Share of Zn replaced by Mg as a means of setting the volume per atom of ZnS (zinc blende)

This study seeks the share of Zn replaced by Mg that brings the volume per atom of ZnS (zinc blende) to 19.6 Å³, within 0.2 Å³, by means of r2SCAN calculations with VASP. Runs could be performed exclusively at 0, 25, 50, 75 and 100 %, and no intermediate settings were considered.

We begin at 100 %, which gives 22.6 Å³.

A result that is too high at the outermost setting leaves only one direction open. The subsequent run therefore used 50 %, for which the value was 21.1 Å³.

The direction was right but the step too small. A run at 25 %, further along, gives 20.3 Å³.

A linear estimate based on the last two runs places the target near 3 %. The closest available setting is 0 %, which yields 19.6 Å³.

This value lies within the tolerance, and the search therefore ends after four runs.